The aim is to find the isotropic strain at which the shortest interatomic distance of TiC (rock salt) reaches 2.146 Å, within 0.004 Å. This is determined from PBEsol calculations in the unnamed plane-wave code. Only the following settings can be computed: -3, -2.5, -2, -1.5, -1, -0.5, 0, +0.5, +1, +1.5, +2, +2.5 and +3 %.

Starting at +1 %, the result is 2.168 Å. The value so far is too high. Since stretching the lattice lengthens the bonds, the next setting is +0.5 %, which gives 2.157 Å. The linear estimate from the last two runs is about 0.00 %. The closest setting that can be run is 0 %, and it gives 2.147 Å. This meets the target within the tolerance. The search ends after three runs.

The following table gives every run described above, in chronological order.

| strain (%) | shortest distance (Å) |
|---|---|
| 1 | 2.168 |
| 0.5 | 2.157 |
| 0 | 2.147 |